Share of Ti replaced by Hf and the volume per atom of TiO2 (rutile)

The aim is to find the share of Ti replaced by Hf at which the volume per atom of TiO2 (rutile) reaches 11.990 Å³, within 0.100 Å³. This is determined by calculations with PBE0 in the unnamed plane-wave code. The setting can take only the values 0, 25, 50, 75 and 100 %, and no others are available for calculation.

The first run, at 25 %, gives 10.854 Å³. This value is too low, and a single run does not show which way to go. A second run is therefore made at 75 %, giving 11.999 Å³.

This satisfies the tolerance. In total the search comprised two runs. Interpolation between the runs places exactly 11.990 Å³ at about 74.6 %.